The aim of this search is to identify, among 11 crystals that contain indium, one whose band gap equals 1.55 eV to within 0.06 eV. Each candidate was calculated individually with VASP 6.6.1 at the HSE06 level. The atomic positions and cell parameters used were those obtained from a previous PBEsol relaxation.

For all candidates, the mean atomic mass is available beforehand, as listed below.

| candidate | structure | mean atomic mass (u) |
|---|---|---|
| Al2GaInSb2As2 | Fmm2 | 78.98 |
| Al5In2Sb7 | I-4m2 | 86.92 |
| In2BiSb | Pmm2 | 140.09 |
| Ga2InSb2P | P3m1 | 88.13 |
| ScInN2 | Cm | 46.95 |
| Al5InAs6 | P3m1 | 58.27 |
| Al3Ga4InAs8 | Pm | 67.13 |
| InBPN | P3m1 | 42.65 |
| K2InAgCl6 | Fm-3m | 51.36 |
| Sc2InBiO6 | Cm | 50.97 |
| AlGaIn2Sb4 | Pmm2 | 101.67 |

Previous results for crystals that contain indium show a general tendency for the band gap to be smaller when the mean atomic mass is higher, and candidates were chosen with this in mind.

The calculation for Sc2InBiO6, the first candidate, gives 3.47 eV. As the result exceeds the target, we turned to AlGaIn2Sb4, whose mean atomic mass is higher (101.67 u). The calculated value is 0.88 eV. From the last two results, a linear estimate gives a mean atomic mass of approximately 88.55 u. Among the candidates not yet calculated, Ga2InSb2P (88.13 u) is nearest, and its value is 0.69 eV. The result for Ga2InSb2P moved away from the target, contrary to the rule of thumb, so the mean atomic mass is evidently not the only factor. Since the result is too low, a candidate with a lower mean atomic mass was selected, namely Al3Ga4InAs8 (67.13 u), which gives 1.53 eV. This crystal meets the requirement, and no further candidates were examined.